One by one, 12 crystals that contain tin are calculated with r2SCAN+D3(BJ) in VASP, with the goal of finding a mean nearest-neighbour distance of 2.564 Å within 0.020 Å.

The known mean atomic mass of each candidate is shown below.

| candidate | mean atomic mass (u) |
|---|---|
| HfSnS4 (P3m1) | 70.91 |
| TiSnSe4 (P-3m1) | 80.41 |
| MgSnO2 (Pmm2) | 43.75 |
| Zr2Sn3Se10 (C2/m) | 88.55 |
| Ge11Sn (P3m1) | 76.47 |
| PtSn2Se5S (Cm) | 95.49 |
| GeSnS4 (P3m1) | 53.26 |
| Hf2SnTeS5 (P3m1) | 84.84 |
| ZnSnN2 (P3m1) | 53.03 |
| Hf2SnSe4S2 (Cm) | 95.08 |
| CuSnO2 (P4/nmm) | 53.56 |
| MgSnAs2 (I-42d) | 73.21 |

Earlier results for crystals that contain tin show that those with a higher mean atomic mass mostly have a larger mean nearest-neighbour distance. This trend guides the choice among the candidates.

1. A first calculation on Ge11Sn yields 2.461 Å.
2. As the value is too low, the next candidate should have a higher mean atomic mass. For Hf2SnTeS5, with 84.84 u, the calculation gives 2.584 Å.

With Hf2SnTeS5 at 2.584 Å, the target is met.